# Reaching a target volume per atom in MoN (P6_3mc) through the biaxial strain in the (0001) plane

The question is at which biaxial strain in the (0001) plane the volume per atom of MoN (P6_3mc) reaches 10.42 Å³, within 0.03 Å³. I answered it with PBE calculations in VASP. Calculations can only be done at -2, -1, 0, +1 and +2 %.

Starting at −1 %, the result is 10.00 Å³. So far the value is too low. The next setting follows from the fact that stretching a crystal usually gives it more volume, which points to 0 %. Its result is 10.14 Å³. Drawing a straight line through the last two results gives roughly +2.0 %. The next run is at +2 %, the nearest available setting, and gives 10.43 Å³. That meets the target within the tolerance, and the search ends there.